# The biaxial strain in the (0001) plane at which NiSb (NiAs type) reaches a target density of states near the Fermi level

We look for the biaxial strain in the (0001) plane at which the density of states near the Fermi level of NiSb (NiAs type) reaches 0.49 states/eV per atom within 0.01 states/eV per atom, and answer this with r2SCAN calculations in VASP 6.6.1. Calculations are possible at -2, -1, 0, +1 and +2 % and at no intermediate or further settings.

At -2 %, the first run yields 0.40 states/eV per atom. A first result below the target at the outermost setting leaves only one direction open. The search therefore turns to -1 % and finds 0.42 states/eV per atom. A straight line through the two latest results crosses the target near +2.5 %. We therefore calculate at +2 %, the nearest setting, and get 0.53 states/eV per atom. Drawing a straight line through the last two results, we expect the target at about +0.9 %. The nearest setting, +1 %, yields 0.49 states/eV per atom. The run at +1 % gives 0.49 states/eV per atom, which meets the target of 0.49 states/eV per atom. The search takes four runs.

For reference, the table below collects every run from the preceding paragraphs in chronological order.

<table>
<tr><th>strain (%)</th><th>DOS within 0.2 eV of the Fermi level (states/eV per atom)</th></tr>
<tr><td>-2</td><td>0.40</td></tr>
<tr><td>-1</td><td>0.42</td></tr>
<tr><td>2</td><td>0.53</td></tr>
<tr><td>1</td><td>0.49</td></tr>
</table>